Which of 12 selenium-doped crystals that contain chlorine has a maximum gap near the Fermi level of 2.18 eV, within 0.20 eV? The maximum gap near the Fermi level is calculated for one candidate at a time with PBEsol in VASP 6.6.1. The changes in volume per atom of the candidates come from earlier calculations. They are as follows.

| candidate | crystal structure | defect | change in volume (%) |
|---|---|---|---|
| Cu4BrCl3 | P3m1 | Se-doped, cell of 32 atoms | 1.0 |
| NaClO3 | P2_1/m | Se-doped, cell of 30 atoms | 1.7 |
| CsClO3 | R3m | Se-doped, cell of 35 atoms | 0.6 |
| CaCl2 | Pnnm | Se-doped, cell of 24 atoms | 1.5 |
| Ba2PCl | R-3m | Se-doped, cell of 28 atoms | 0.2 |
| LiAgCl2 | R3m | Se-doped, cell of 28 atoms | 0.5 |
| K4Na4AsPCl2 | Pm | Se-doped, cell of 24 atoms | -0.8 |
| CsLaAsCl | R3m | Se-doped, cell of 28 atoms | 0.2 |
| Na3ClO | Pm-3m | Se-doped, cell of 40 atoms | 0.5 |
| LiCl | rock salt | Se-doped, cell of 54 atoms | 0.9 |
| LiInAsCl | R3m | Se-doped, cell of 28 atoms | -0.7 |
| CsCl | CsCl type | Se-doped, cell of 32 atoms | 1.1 |

The choice is guided by earlier results for selenium-doped crystals that contain chlorine. In these, a larger change in volume per atom mostly comes with a larger maximum gap near the Fermi level.

First candidate: Se-doped Ba2PCl, with a maximum gap near the Fermi level of 1.03 eV. Below the target. The search turns to Se-doped CsClO3, whose change in volume per atom is 0.6 %, a larger value. Its result is 4.33 eV. This is too high. A crystal with a smaller change in volume per atom is next: Se-doped LiAgCl2, with 0.5 %. It gives 2.10 eV. This crystal is the one sought. The search ends.